At which biaxial strain in the (001) plane does the minimum direct gap of BaCdAs2O7 (P-1) come to 2.579 eV, within a tolerance of 0.006 eV? Calculations with PBEsol, carried out in GPAW 26.7.0, are used to answer this. Runs were possible at -1.5, 0, +1.5 and +3 % only, and the discussion below is confined to these settings.

At 0 %, the initial calculation yields a value of 2.685 eV. As the value exceeds the target and the direction of change is not yet known, a second run is carried out at +1.5 %. It gives 2.645 eV. Drawing a straight line through the two most recent results, the target would be met at approximately +4.0 %. The calculation is therefore made at +3 %, the nearest available setting, and gives 2.582 eV. As this value is within the tolerance of the target, the search is concluded, having required three runs in total.